The task was to find a crystal with a degree of spin polarisation near the Fermi level of 15 %, within 2 %, among 9 crystals of space group P-3m1. Calculations used PBE in VASP, one crystal after another. A prior relaxation with PBEsol supplied the crystal structures.

Each candidate came with a known mean atomic mass, shown below.

| candidate | mean atomic mass (u) |
|---|---|
| MnNiTe2 | 92 |
| Mn2NiO3 | 36 |
| Zn2Cr3Au | 81 |
| Sr2VSnS6 | 54 |
| MnZnTe2 | 94 |
| CoIr | 126 |
| Mn3CrTe4 | 91 |
| Mn4Sn2CN | 60 |
| CoIr2Ru3 | 124 |

The choice followed earlier results for crystals of space group P-3m1. In these, the degree of spin polarisation near the Fermi level was mostly lower where the mean atomic mass was higher.

A first calculation on Mn4Sn2CN gave a degree of spin polarisation near the Fermi level of 58 %.

That was too high. So a crystal with a higher mean atomic mass came next: MnZnTe2, with 94 u. It gave 0 %.

Fitting a straight line to the last two results gave a mean atomic mass of about 85 u. The next run was on Zn2Cr3Au, with 81 u. The value was 28 %.

A straight line through the last two results put the target at a mean atomic mass of about 87 u. Of the crystals left, Mn3CrTe4 came nearest, with 91 u. It gave 15 %.

The crystal matched the target. We stopped here.